We want the biaxial strain in its plane at which MoS2 (single layer) has a maximum zone-centre phonon frequency without LO shift of 455 cm⁻¹, give or take 1 cm⁻¹, and find it with LDA in GPAW 26.7.0. The runs are restricted to 0, +1.5, +3 and +4.5 %. No other settings can be used.

Starting at 0 %, the result is 478 cm⁻¹. The first run used the setting at one end of the range, and its value came out too high. That leaves only the settings on one side, so +1.5 % is tried next. It gives 471 cm⁻¹. A linear estimate from the last two runs gives about +4.9 %. The nearest setting we can use is +4.5 %, and it yields 455 cm⁻¹. That is close enough to the target of 455 cm⁻¹, and the search stops after three runs.